### Finding the biaxial strain in the (001) plane at which SiGeSnN4 (Cm) reaches a target band gap

For SiGeSnN4 (Cm), the question was which biaxial strain in the (001) plane would bring the band gap to 1.119 eV, within 0.001 eV. Runs with PBEsol in VASP were made to settle it. The available settings were -1, -0.5, 0, +0.5 and +1 %, and no calculations were made between or beyond them.

The search started with a run at -1 %, which gave 1.122 eV.

With the first run at the end of the available range and its result too high, every remaining candidate lay on one side. We took -0.5 % next and obtained 1.119 eV. With the result inside the tolerance around the target of 1.119 eV, the search finished after two runs.